Target: a mean nearest-neighbour distance of 2.1717 Å ± 0.0009 Å for Hf2Ti2NbN5 (Cm). Setting varied: strain along [001] under uniaxial stress. Method: MACE-MPA-0, run in MACE. Runs are possible only at the following settings: -1, 0, +1 and +2 %.

At −1 % the first run gives 2.1532 Å. So far the value is too low, and stretching a crystal usually moves its atoms apart. Hence the next run uses +1 %. Result: 2.1669 Å.

Drawing a straight line through the last two results puts the target near +1.7 %. The run at +2 %, the nearest setting, gives 2.1712 Å. This matches the target of 2.1717 Å within the tolerance, so the search ends after three runs.